### Setting the density of WO3 (P6/mmm) by strain along [11-20] under uniaxial stress

Target: a density of 6.468 g/cm³, within 0.010 g/cm³, for WO3 (P6/mmm). Setting varied: strain along [11-20] under uniaxial stress. Method: r2SCAN in the unnamed code. The accessible settings are limited to -2.4, -1.2, 0, +1.2 and +2.4 %.

Run one, at -2.4 %: 6.561 g/cm³. It is known that stretching a crystal usually lowers its density. The value so far is too high, so the search continues with 0 %, which yields 6.446 g/cm³.

With the target bracketed by -2.4 % and 0 %, the next setting is -1.2 %, which yields 6.503 g/cm³. The search ends without a match. The neighbouring settings -1.2 % and 0 % give results on either side of 6.468 g/cm³, both outside the tolerance. 0 % comes closest, with 6.446 g/cm³. Linear interpolation puts the target at about -0.5 %.